We look for a formation energy of −2.863 eV/atom, within 0.100 eV/atom, among 13 crystals of space group I4/mmm. Each candidate is calculated separately. The method is PBEsol, the program VASP.

Below is the mean nearest-neighbour distance of each candidate, as found in earlier calculations.

| candidate | mean nearest-neighbour distance (Å) |
|---|---|
| Nd2MnO4 | 2.13 |
| Cu3Pb | 2.74 |
| LaCo2Ge2 | 2.49 |
| YMg2PO2 | 2.21 |
| Hf2Nb2CrN5 | 2.11 |
| NiCu2 | 2.47 |
| BaHg2P2 | 2.71 |
| SrRu2P2 | 2.50 |
| Ag2Se | 2.72 |
| Cd4Ni | 2.61 |
| Co2Ni3Si10 | 2.29 |
| Zr4GeO10 | 2.17 |
| V2In | 2.61 |

For crystals of space group I4/mmm, earlier results link mean nearest-neighbour distance and formation energy. Where the mean nearest-neighbour distance is larger, the formation energy is mostly higher too. This helps us pick candidates.

First we calculate YMg2PO2. Its formation energy is −2.254 eV/atom.

The result is too high. A crystal with a smaller mean nearest-neighbour distance should help. We choose Nd2MnO4, at 2.13 Å, and get −2.815 eV/atom.

This is the crystal we want. It took two runs to find it.